Adjusting the density of states near the Fermi level of Hf4CuAu (C2/m) by varying the thickness of a film with (100) faces

We wish to determine the thickness of a film with (100) faces that brings the density of states near the Fermi level of Hf4CuAu (C2/m) to 1.035 states/eV per atom, to within 0.060 states/eV per atom. The calculations are made in VASP with PBE. In the present case, a calculation can be run at 5.7, 11.4, 17.2 and 22.9 Å only.

The first run, at 11.4 Å, gives 1.605 states/eV per atom. We are above the target, and from one result we cannot yet tell the direction. We therefore calculate at 22.9 Å as well, with the result 1.031 states/eV per atom. At 22.9 Å we obtain 1.031 states/eV per atom, which is within the tolerance. The search is complete after two runs.